This section identifies which of 8 films that contain lanthanum reaches an ionisation energy of 8.389 eV to within 0.070 eV. Each candidate is calculated in turn with PBE0@PBE in GPAW. Prior to these calculations, the structures were relaxed with PBEsol.

Earlier calculations provide the band gap of each candidate, listed as follows.

```
candidate       crystal structure    film  band gap (eV)
LaTaO4(010)                  C2/c  17.1 Å          6.476
La2CdSnO6(001)             P2_1/c   9.0 Å          4.011
LaNbO4(001)                I4_1/a  11.5 Å          6.666
Ba2LaSbO6(010)               C2/m   9.1 Å          4.314
LaTaSi2O8(100)              I-4m2   6.9 Å          5.837
LaSbO4(100)                  Pbcn   8.1 Å          4.945
LaYO3(010)                 P2_1/m   7.5 Å          5.032
LaAlO3(11-20)                R-3c  10.7 Å          6.236
```

The choice of candidates follows a trend from earlier results for films that contain lanthanum: a larger band gap mostly comes with a higher ionisation energy.

1. The first candidate is LaYO3(010), with a calculated ionisation energy of 5.821 eV.
2. Since the result falls short of the target, the next candidate has a larger band gap. This is LaNbO4(001) (6.666 eV), which gives 8.433 eV.

This matches the target of 8.389 eV, so the search ends with this crystal.